It is asked at which strain along [001] under uniaxial stress the mean nearest-neighbour distance of TaW (Cmmm) reaches 2.7852 Å, within 0.0010 Å. The question is answered by calculations with EAM in LAMMPS 22 Jul 2025. The settings open to calculation are restricted to -2.25, -1.5, -0.75 and 0 %.

The starting point is -1.5 %, for which 2.7740 Å is found. Because the current result is too low and stretching a crystal usually moves its atoms apart, the search proceeds to 0 %. The value found there is 2.7895 Å. A straight line drawn through the last two points meets the target at about -0.42 %. The next run is carried out at the nearest available setting, -0.75 %, with the result 2.7847 Å. This is within the tolerance, and the search ends.

The following table records all of the runs described above, in chronological order.

```
strain (%)  mean nearest-neighbour distance (Å)
-1.5                                     2.7740
0                                        2.7895
-0.75                                    2.7847
```